Among 10 crystals that contain aluminium, we look for a bulk modulus of 87.07 GPa, within 4.00 GPa, by computing one candidate at a time with MACE-MPA-0+D3(BJ) in MACE. Earlier calculations give the following values of mean nearest-neighbour distance for the candidates.

```
candidate  structure  mean nearest-neighbour distance (Å)
ScZnAlO4        Imma                                1.967
Al2BSbAs2         Cm                                2.256
Al4AsP3         Amm2                                2.367
GaAlP2        Pmn2_1                                2.359
YAlS3            R32                                2.472
YSc3AlN5         R3m                                2.221
Al2GeO5         Pnma                                1.765
AlIn7N8           Cm                                2.078
ScZnAlO4         R3m                                1.969
YAl2GaO6          R3                                1.938
```

The choice of candidates follows a trend seen in earlier results for crystals that contain aluminium. In these, a larger mean nearest-neighbour distance usually comes with a lower bulk modulus.

1. The first candidate is Al4AsP3, whose bulk modulus comes out at 100.06 GPa.
2. The value exceeds the target. We therefore choose YAlS3, whose mean nearest-neighbour distance is larger at 2.472 Å, and obtain 89.46 GPa.

The value matches the target of 87.07 GPa within the tolerance, so this crystal ends the search after two runs.